## Identifying a crystal of specified maximum atomic spin moment among crystals that contain iridium

Calculations with PBE+U, performed in VASP for one candidate at a time, are used to find which of 11 crystals that contain iridium has a maximum atomic spin moment of 6.6 μB to within 0.2 μB.

The volume per atom of each candidate is known from earlier calculations and is listed below.

```
candidate	volume per atom (Å³)
Li3Mn2IrO6 (C2/m)	9.80
LiMnIrO4 (Imma)	11.42
Sr4CrIrO8 (Cmmm)	14.00
Eu6Ir6P17 (I-43m)	20.23
La2CoIrO6 (P2_1/c)	12.82
GdIr4Ge12 (Im-3)	19.28
Ba3VIr2O9 (P6_3/mmc)	13.59
Eu2Ga3Ir (P6_3/mmc)	20.90
Gd2PdIrSi2 (Pmc2_1)	19.08
Ba6Mn5IrO18 (P3m1)	13.53
GdIr9Ge2 (I4_1/amd)	16.16
```

In earlier results for crystals that contain iridium, the crystals with a larger volume per atom mostly also have a larger maximum atomic spin moment. The search makes use of this. Li3Mn2IrO6 is calculated first. Its maximum atomic spin moment is 4.2 μB. This is too low, so a crystal with a larger volume per atom is taken next. The choice is Sr4CrIrO8, with a volume per atom of 14.00 Å³, and it gives 2.8 μB. Contrary to expectation, the result for Sr4CrIrO8 moves away from the target. Since the volume per atom does not account for everything, the search is continued. Since the result is too low, the search moves to a larger volume per atom. The candidate Eu6Ir6P17, whose volume per atom is 20.23 Å³, gives 6.7 μB. It is thus the crystal that was sought, and the search ends here.